### Tuning the lattice parameter b of HfSnS4 (Cmmm) by pressure

The aim was to find the pressure that brings the lattice parameter b of HfSnS4 (Cmmm) to 8.560 Å, within 0.003 Å. I calculated it with PBEsol in SIESTA. The answer has to come from runs at 0, 0.5, 1 and 1.5 GPa, as I cannot run at any other setting.

A first calculation at 1.5 GPa gives 8.518 Å. So far the value is too low. Since pressure usually shortens the lattice parameters, I moved to 1 GPa, which gives 8.539 Å. Taking the last two runs and joining them by a straight line gives about 0.50 GPa for the target. Running 0.5 GPa, the closest available, gives 8.559 Å. That result lies close enough to the target of 8.560 Å, and the search stops after three runs.

The table below lists all runs described above, in the order in which I made them.

```
pressure (GPa)	b (Å)
1.5	8.518
1	8.539
0.5	8.559
```